### Searching point defects in crystals that contain nitrogen for a target defect formation energy

Which of 11 point defects in crystals that contain nitrogen reaches a defect formation energy of 9.5 eV, within 0.3 eV? We answer this with PBE in GPAW, calculating one candidate at a time. Each candidate already has an outward shift of the neighbours from earlier calculations. The table collects these values.

```
candidate  crystal structure                                                   defect  mean outward shift of neighbours (Å)
Ge3N4                 P6_3/m                             Ge vacancy, cell of 27 atoms                                   0.0
Si2GeN4                   Pm               Si vacancy (site 4 of 4), cell of 27 atoms                                   0.4
SiGeSnN4                  Pm               Sn vacancy (site 1 of 2), cell of 27 atoms                                   0.1
Si5GeN8                 R-3m               Si vacancy (4-fold site), cell of 27 atoms                                   0.2
Ge2SiN4                  R3m               Si vacancy (6-fold site), cell of 27 atoms                                   0.1
Si3N4                  I-43d                              N vacancy, cell of 27 atoms                                  -0.1
Ge2SnN4                 Imma      N vacancy (next to 3 Ge and 1 Sn), cell of 27 atoms                                   0.0
B2PN                     R3m  P-on-B antisite (next to 3 N and 1 P), cell of 28 atoms                                   0.3
SiGe5N8                   Pm                N vacancy (site 1 of 8), cell of 27 atoms                                  -0.1
Si3Ge3N8                Imm2               Si vacancy (6-fold site), cell of 27 atoms                                   0.4
AlB2N3                    Cm                N vacancy (next to 1 B), cell of 29 atoms                                   0.0
```

The search draws on a trend from earlier results: point defects in crystals that contain nitrogen with a larger outward shift of the neighbours mostly have a higher defect formation energy.

The first candidate is the Sn vacancy in SiGeSnN4, with a defect formation energy of 7.5 eV. That is too low, so the next candidate has a larger outward shift of the neighbours: the Si vacancy in Si5GeN8, at 0.2 Å. It gives 9.6 eV. With this result inside the tolerance, the search is complete.